# Selection of films that contain cadmium by ionisation energy

Among 8 films that contain cadmium, a crystal with an ionisation energy of 5.0 eV within 0.1 eV is sought. The ionisation energy is obtained for one candidate after another from PBE calculations in GPAW 26.7.0.

The following table summarises the mean nearest-neighbour distance of the candidates, taken from earlier calculations.

```
candidate,crystal structure,film,mean nearest-neighbour distance (Å)
CdS(11-20),wurtzite,8.4 Å,2.50
CdAs(001),Pbca,12.2 Å,2.57
CdHgTeS(11-20),R3m,8.9 Å,2.61
MgZn2CdS4(11-20),P3m1,7.9 Å,2.34
MgCdSe2(11-20),P3m1,6.5 Å,2.57
CdF2(111),fluorite,9.5 Å,2.37
CdPb2As2(100),Cmc2_1,9.0 Å,2.81
Cd3SeS2(11-20),P3m1,6.4 Å,2.53
```

The selection relies on a trend seen in earlier results for films that contain cadmium: those with a larger mean nearest-neighbour distance mostly have a lower ionisation energy.

The initial candidate is MgZn2CdS4(11-20), which gives 6.2 eV.

To lower the result, the next crystal has a larger mean nearest-neighbour distance: CdS(11-20), at 2.50 Å. Its calculation gives 6.1 eV.

Since the result exceeds the target, the next candidate should have a larger mean nearest-neighbour distance. This is CdHgTeS(11-20) (2.61 Å), which gives 5.4 eV.

The result lies above the target, so CdPb2As2(100) is taken next because of its larger mean nearest-neighbour distance of 2.81 Å. It gives 4.3 eV.

Outcome: the target of 5.0 eV was not reached. Taken together with the guiding rule, the results so far place the wanted mean nearest-neighbour distance between 2.61 Å and 2.81 Å. No candidate not yet tried has a value in that interval, and the search has accordingly been stopped. The closest value obtained was 5.4 eV, for CdHgTeS(11-20).